We looked for the biaxial strain in the (0001) plane that brings the volume per atom of Mg3Zn2O5 (R-3m) to 9.383 Å³, with a tolerance of 0.030 Å³, using MACE-MPA-0+D3(BJ) in MACE. Our choice was restricted to the settings we could actually run, which were -4.5, -3, -1.5 and 0 %.

We started at 0 % and got 9.599 Å³. Since stretching a crystal usually gives it more volume and our value was too high, it made sense to try -3 % next. That run gave 9.192 Å³. A straight line through the last two runs reaches the target at about -1.6 %. The nearest setting we can use is -1.5 %, and it gives 9.395 Å³. That lies within the tolerance of the target, so no more runs are needed.